We seek the biaxial strain in the (0001) plane at which the mean nearest-neighbour distance of AlW3C2 (P6_3/mmc) comes to 2.2417 Å, within 0.0005 Å. Each run is a calculation with MACE-MPA-0 in MACE. The available runs are limited to 0, +0.75, +1.5 and +2.25 %.

A first calculation at +0.75 % gives 2.2381 Å.

At this stage the value is too low. Because stretching a crystal usually moves its atoms apart, the search moves to +1.5 %. The result is 2.2414 Å. The tolerance is satisfied. The search therefore ends.